The task is to find a crystal with an ionisation energy of 5.289 eV, within 0.030 eV, among 12 films that contain antimony. Calculations run one by one with PBE in the unnamed plane-wave code.

The following table gives the band gap of each candidate. All values come from earlier calculations.

```
candidate             crystal structure                     film  band gap (eV)
Ge2Sb2Te5(010)                       Cm                   12.2 Å          0.536
Al5Ga5In5Sb6As9(010)                  –  10 Å, Sb at the surface          0.278
Ga4SbAs2P(010)                       Cm                   10.3 Å          0.768
AlGaIn3Sb3N2(010)                    Cm                    8.0 Å          0.365
KSbSe2(001)                        P2/c                   12.5 Å          1.159
BiSbSe3(100)                       Pnma                    5.8 Å          0.934
LiSbSe2(010)                     P2_1/m                   11.5 Å          0.449
In4SbAs3(11-20)                    P3m1                   11.1 Å          0.591
SrLiSbS3(010)                    P2_1/c                   12.4 Å          1.056
Al2Ga2InSb5(11-20)                  R3m                    4.5 Å          1.155
CaSb2O6(11-20)                    P-31m                    5.3 Å          2.127
AlGaIn2Sb4(010)                      Cm                    6.8 Å          0.226
```

Known trend for films that contain antimony: band gap and ionisation energy mostly rise together. The choice of candidates follows this. Ge2Sb2Te5(010) is calculated first. It gives 4.576 eV. The result is below the target. KSbSe2(001) has a larger band gap (1.159 eV) and is tried next. It gives 4.828 eV. The value is too low, so the search moves to a larger band gap. CaSb2O6(11-20) has 2.127 eV, and its result is 6.881 eV. Search closed with no hit. Lower bound on band gap: 1.159 eV. Upper bound: 2.127 eV. Both come from the results so far and the rule behind the search. The untried candidates all lie outside these bounds. Nearest result: KSbSe2(001), 4.828 eV.